For VWO4 (Cmmm), which biaxial strain in the (001) plane gives a density of 8.00 g/cm³, within 0.02 g/cm³? I find out by running LDA calculations in VASP. You can choose among -2, -1, 0, +1 and +2 %, since these are the settings at which runs can be done.

I start at 0 % and get 8.19 g/cm³. With the value too high, I look at what we know: stretching a crystal usually lowers its density. This points me to +1 %, and that run gives 8.09 g/cm³. By a straight line through the two most recent points, the target lies at about +1.9 %. At +2 %, the closest setting I can use, I get 7.99 g/cm³. That is close enough to 8.00 g/cm³, and the search ends.